# Choosing among crystals with the wurtzite structure by their elastic constants C11

The task is to find, among 12 crystals with the wurtzite structure, one whose elastic constant C11 is 103.44 GPa to within 20.00 GPa. Each candidate is calculated separately with PET-OMAD-S in UPET 0.3.1. We begin from earlier calculations, which give the following mean nearest-neighbour distance for the candidates.

| candidate | mean nearest-neighbour distance (Å) |
|---|---|
| ZnS | 2.3191 |
| InN | 2.1587 |
| MgO | 1.9776 |
| HgS | 2.5418 |
| BN | 1.5587 |
| GaN | 1.9462 |
| AlN | 1.8918 |
| ZnTe | 2.6292 |
| BeS | 2.0952 |
| BP | 1.9530 |
| InSb | 2.8199 |
| SiC | 1.8839 |

The choice is guided by earlier results for crystals with the wurtzite structure, in which a larger mean nearest-neighbour distance mostly comes with a lower elastic constant C11.

We begin with BP. Its elastic constant C11 comes out as 359.83 GPa. To bring the value down, we pick a crystal whose mean nearest-neighbour distance is larger: ZnS, at 2.3191 Å. The result is 125.46 GPa. Too high. A larger mean nearest-neighbour distance should help, so the next candidate is HgS, with a mean nearest-neighbour distance of 2.5418 Å. It gives 76.43 GPa. The search therefore ends without a match. Taken together, the results so far and the rule that guided the search place the mean nearest-neighbour distance of the wanted crystal between 2.3191 Å and 2.5418 Å, yet none of the untried candidates falls in that range. The nearest value came from ZnS, at 125.46 GPa. This conclusion rests on three runs.